Controlling the lattice parameter a of Mn3Al6NiCu2 (P2/m) through the pressure

The question is at which pressure the lattice parameter a of Mn3Al6NiCu2 (P2/m) reaches 7.16 Å, within 0.01 Å. Calculations with PBE in VASP provide the answer. Only the settings 0, 1.5, 3, 4.5 and 6 GPa can be examined, as the runs are restricted to these values.

The first calculation, at 0 GPa, gives 7.20 Å. Because pressure usually shortens the lattice parameters, a result that is too high points to the side of the range where 3 GPa lies, and the run at that setting gave 7.12 Å. A straight line through the last two results reaches the target at about 1.5 GPa. The nearest available setting is 1.5 GPa, which gives 7.16 Å. This is close enough to the target of 7.16 Å, and the search ended after three runs.